The task is to find which of 14 crystals that contain gallium has an effective electron mass of 0.21 mₑ, to within 0.02 mₑ. We work through the candidates one by one. The calculations use PBE+D3(BJ) in the unnamed plane-wave code. We already have the band gap for each candidate from earlier calculations. Here they are.

<table>
<tr><th>candidate</th><th>band gap (eV)</th></tr>
<tr><td>Al6Ga2Te2Se3S3 (P3m1)</td><td>0.78</td></tr>
<tr><td>GaS (P6_3mc)</td><td>1.54</td></tr>
<tr><td>Ga8Te2Se3S3 (P3m1)</td><td>0.55</td></tr>
<tr><td>GaInSe2 (P6_3mc)</td><td>0.41</td></tr>
<tr><td>Ga2SeS (Cm)</td><td>1.16</td></tr>
<tr><td>Al5GaTl6Se9S3 (P31m)</td><td>0.48</td></tr>
<tr><td>Al3Ga5Se8 (P3m1)</td><td>1.02</td></tr>
<tr><td>AlGa3Te2Se2 (P3m1)</td><td>0.56</td></tr>
<tr><td>Ga3InSe2S2 (P3m1)</td><td>0.94</td></tr>
<tr><td>AlGa3In4Se6S2 (P3m1)</td><td>0.55</td></tr>
<tr><td>GaIn3Se3S (P3m1)</td><td>0.40</td></tr>
<tr><td>GaInS2 (P-6m2)</td><td>1.03</td></tr>
<tr><td>GaInSe2 (P-3m1)</td><td>0.42</td></tr>
<tr><td>YGaN2 (P-4m2)</td><td>0.44</td></tr>
</table>

The choice was guided by earlier results for crystals that contain gallium. In that group, those with a larger band gap mostly have a larger effective electron mass.

The search begins with GaInSe2 (P-3m1). Its effective electron mass is 0.08 mₑ. The value is too low, so the next crystal needs a larger band gap. We try Al6Ga2Te2Se3S3 (0.78 eV) and get 0.57 mₑ. The result is above the target. The next candidate should have a smaller band gap. We choose YGaN2, at 0.44 eV. It gives 0.22 mₑ. This is within the tolerance of the target. So this is the crystal we were looking for.